This workflow searches for the thickness of a film with (110) faces that brings the minimum direct gap of HfSiO4 (I4_1/amd) to 3.97 eV (tolerance 0.03 eV). Each run is a PBE calculation in CP2K. No intermediate settings are available, as runs are limited to 4.7, 7, 9.4 and 11.7 Å.

We start at 7 Å, which gives 4.21 eV.

Too high. A single run cannot indicate the direction of change, so we try 4.7 Å next, which gives 3.96 eV.

That is within the tolerance of the target value, and no further runs are needed.